Strain along [111] under uniaxial stress as a control parameter for the lattice thermal conductivity at 300 K of BeSe (zinc blende)

Calculations at the PBEsol level with GPAW were used to find the strain along [111] under uniaxial stress for which the lattice thermal conductivity at 300 K of BeSe (zinc blende) equals 109.83 W/(m K) to within 0.60 W/(m K). Only the settings -1.5, -0.75, 0, +0.75 and +1.5 % could be sampled in the calculations.

The search was started at 0 %, where 111.62 W/(m K) was found. The first result is above the target, so a second point at +1.5 % was calculated to find the direction of change. A value of 104.27 W/(m K) was obtained. The runs at 0 % and +1.5 % lie on either side of the target. An intermediate setting, +0.75 %, was therefore used, and 108.81 W/(m K) was obtained. The search ends without a suitable setting. The target of 109.83 W/(m K) lies between the results for the neighbouring settings 0 % and +0.75 %, but neither of them is within the tolerance. The closest result, 108.81 W/(m K), is obtained with +0.75 %. Linear interpolation between the two results places the target at approximately +0.48 %.